We want to find, among 12 crystals of space group P3m1, one with a Young's modulus of 96.9 GPa, give or take 7.0 GPa. Candidates are calculated one after another with PET-OMat-S in UPET.

Earlier calculations provide the mean nearest-neighbour distance for every candidate, shown here.

| candidate | mean nearest-neighbour distance (Å) |
|---|---|
| TiNbRuN3 | 2.0993 |
| MnNiTeSe | 2.6170 |
| MgHg3Te2Se2 | 2.7579 |
| Si3GeSn2 | 2.4993 |
| HfCrC | 2.0983 |
| AlAuTe2 | 2.6763 |
| Pb4TeSeS2 | 2.8874 |
| CdGeAsN | 2.1093 |
| Al2B2P3N | 1.9330 |
| AlInNi2Cu2 | 2.5212 |
| Si4GeSnC4 | 1.9713 |
| Mg3HgTe3S | 2.6916 |

Among crystals of space group P3m1, a larger mean nearest-neighbour distance has mostly gone with a lower Young's modulus in earlier results. We use this to choose the next candidate.

We start with AlAuTe2, which gives 26.6 GPa. The result is too low. Choosing a smaller mean nearest-neighbour distance, we take AlInNi2Cu2, whose mean nearest-neighbour distance is 2.5212 Å, and get 101.3 GPa. This crystal is the one sought, which ends the search after two runs.